Among 14 crystals of space group P3m1, a crystal with an elastic constant C12 of 78.70 GPa ± 5.00 GPa is sought. Candidates are calculated one by one with PET-OMat-S in UPET 0.3.1.

The candidates and their mean nearest-neighbour distance, taken from earlier calculations:

```
candidate   mean nearest-neighbour distance (Å)
Ge5Sn2C                                  2.4176
ZrSi2SnC2                                2.0534
SiGe2Pb3                                 2.7548
AlCo2Ag2As                               2.4397
TiMoSi                                   2.5252
CuBiTe2                                  2.7317
Zn2TeSe                                  2.5391
MgHgO2                                   2.0582
Al4Sb3As                                 2.6147
NiPd2PtSi2                               2.4167
Cd4TeSe2S                                2.6692
HgSnN2                                   2.1334
Fe3Ni2Pt                                 2.4566
Zn2HgSeS2                                2.4306
```

For crystals of space group P3m1, earlier results indicate that the elastic constant C12 is mostly lower when the mean nearest-neighbour distance is larger. This is used to select candidates. The first candidate is Cd4TeSe2S. Its elastic constant C12 comes out as 34.66 GPa. This is too low, so a crystal with a smaller mean nearest-neighbour distance is next: Zn2HgSeS2, with a mean nearest-neighbour distance of 2.4306 Å. It gives 38.17 GPa. Below target, so the next choice is HgSnN2, with a smaller mean nearest-neighbour distance of 2.1334 Å. It yields 81.19 GPa. HgSnN2 meets the target with 81.19 GPa, after three runs.